The search described below seeks the biaxial strain in the (110) plane at which TaC (rock salt) has a maximum zone-centre phonon frequency without LO shift of 551 cm⁻¹, within 2 cm⁻¹, with every run done with PET-OMat-S in UPET 0.3.1. Runs are available at -1.5, -1, -0.5 and 0 % and at no other settings, which means the setting in question can only be one of these.

The first run, at 0 %, gives 519 cm⁻¹. The first run sat at one end of the available settings, and its value came out too low. That left settings on one side only, so the search moved to -0.5 %, which gave 534 cm⁻¹. Drawing a straight line through the two most recent points puts the target at roughly -1.07 %, and the run at -1 %, the nearest available setting, yields 550 cm⁻¹. This satisfies the tolerance, and the search is complete.